### Looking through crystals with the rock-salt structure for the density we are after

Here is the question. Which of these 10 crystals with the rock-salt structure has a density of 8.2 g/cm³, within 0.2 g/cm³? We calculate the density one candidate at a time, with MACE-MPA-0 in MACE.

For each candidate, the mean atomic mass is already known. Here it is:

| candidate | mean atomic mass (u) |
|---|---|
| CuCl | 49 |
| RbF | 52 |
| GeS | 52 |
| GeSe | 76 |
| AlSe | 53 |
| GeTe | 100 |
| GeO | 44 |
| HfB | 95 |
| NiSb | 90 |
| NbP | 62 |

For crystals with the rock-salt structure, a higher mean atomic mass mostly goes with a higher density. That is what earlier results show. So it guides which candidate we pick.

The first candidate is AlSe. Its density comes out at 4.3 g/cm³. The value is below the target. Next comes a crystal with a higher mean atomic mass: NiSb, at 90 u. Its result is 8.1 g/cm³. The target of 8.2 g/cm³ is met by NiSb, with 8.1 g/cm³.